**Which pressure gives TiWC (P3m1) the wanted maximum zone-centre phonon frequency without LO shift**

The task is to find the pressure that gives TiWC (P3m1) a maximum zone-centre phonon frequency without LO shift of 683 cm⁻¹ within 2 cm⁻¹. Each run is a PET-MAD-S 1.6 calculation in UPET. The set of possible settings is fixed: 0, 2.5, 5 and 10 GPa.

The first run, at 0 GPa, gives 667 cm⁻¹.

The opening run was at the limit of the settings and gave too low a value. All other settings are therefore on the same side, and 2.5 GPa came next. It returned 675 cm⁻¹.

Drawing a straight line through the last two results gives roughly 5.0 GPa. The next run is at 5 GPa, the nearest available setting, and gives 683 cm⁻¹.

That is within the tolerance, so the search stops here.

The runs from the description above, listed in the order they were done:

```
pressure (GPa)  max. phonon at Γ, no LO shift (cm⁻¹)
0                                                667
2.5                                              675
5                                                683
```